Among 12 crystals that contain nitrogen, we search for a mean nearest-neighbour distance of 1.605 Å, with a tolerance of 0.030 Å. The mean nearest-neighbour distance is calculated for one candidate after another, with GFN1-xTB in tblite.

We already know the mean atomic mass for all candidates. The table shows these values.

```
candidate  structure  mean atomic mass (u)
ZrTi4N5         I4/m                    35
HfTi4C2N3        R3m                    44
Si3N4         P6_3/m                    20
Ga4As2PN          Pm                    59
ScB5N6          P3m1                    15
Si5GeN8         R-3m                    23
Ga5InSbN5       P3m1                    55
B3SbN4          Pmm2                    26
B3AsPN            Cm                    25
B4As2PN         Pmm2                    30
AlGa3As3N       P3m1                    59
ScIn5N6         P31m                    59
```

I used a trend from earlier results for crystals that contain nitrogen. In these, a higher mean atomic mass mostly comes with a larger mean nearest-neighbour distance. The search begins with B3SbN4. Its mean nearest-neighbour distance is 1.459 Å. This is too low. So we pick a crystal with a higher mean atomic mass: ZrTi4N5, with 35 u. It gives 2.043 Å. Fitting a straight line to the last two results, we expect the target at a mean atomic mass of about 28 u. The best match left is B4As2PN, with 30 u. This gives 1.740 Å. At this point no candidate is left to try in the expected range. The search rule and the earlier results put the mean atomic mass of the wanted crystal between 26 u and 30 u. The closest we found was B4As2PN, at 1.740 Å. The search ends without a crystal that fits.